### The mean nearest-neighbour distance of crystals that contain nitrogen and the choice of a suitable crystal

Using PBE in VASP, the mean nearest-neighbour distance is calculated for one candidate after another, in order to find which of 14 crystals that contain nitrogen reaches 2.03 Å within 0.01 Å. The table below lists the mean atomic mass of each candidate, which is already known.

| candidate | structure | mean atomic mass (u) |
|---|---|---|
| TaNb3N4 | P-6m2 | 64.5 |
| Mn6Ni2CN | P4/mmm | 47.3 |
| Sc3Al2InN6 | P3m1 | 32.3 |
| Sc4Ga3PN8 | Pm | 33.3 |
| In2B2SbAsN2 | R3m | 59.5 |
| ScIn3N4 | P3m1 | 55.7 |
| Zr2HfN3 | P2_1/m | 67.2 |
| ZnAl6SnN8 | Pm | 28.6 |
| AlGa3As2N2 | P3m1 | 51.8 |
| Ta3Nb3PN5 | C2 | 76.9 |
| TiTaN2O | Fmmm | 54.6 |
| NbRu2N3 | P-3m1 | 56.2 |
| Hf5GeN8 | R-3m | 76.9 |
| LaMgBN | P4/nmm | 47.0 |

Earlier results for crystals that contain nitrogen show that those with a higher mean atomic mass mostly have a larger mean nearest-neighbour distance. This guides the choice of candidates.

The search begins with Zr2HfN3. Its mean nearest-neighbour distance is calculated to be 2.26 Å. The value is too high. Taking Sc4Ga3PN8 next, whose mean atomic mass is 33.3 u and thus lower, gives 1.94 Å. The last two results, joined by a straight line, point to a mean atomic mass of about 42.8 u. The nearest candidate left is LaMgBN (47.0 u), which gives 1.97 Å. To raise the result, the search moves to a higher mean atomic mass: TiTaN2O, with 54.6 u, gives 2.03 Å. The search is thus complete: this crystal meets the requirement within the tolerance.